The aim here is to find the biaxial strain in the (010) plane at which the mean nearest-neighbour distance of TiVN2 (Pmm2) comes to 2.064 Å, within 0.002 Å. Each step is a PBEsol calculation run in SIESTA. Calculations are available only at -1, 0, +1 and +2 %, so the answer has to be one of these settings.

At 0 %, the starting point, the result is 2.072 Å.

With the value too high, the relevant fact is that stretching a crystal usually moves its atoms apart. Accordingly the next run uses −1 %, giving 2.060 Å.

Here the search finds no suitable setting. 2.064 Å falls between the results of −1 % and 0 %, two neighbouring settings, and both lie outside the tolerance. The closest result is that of −1 %, namely 2.060 Å, and a linear interpolation suggests −0.7 %.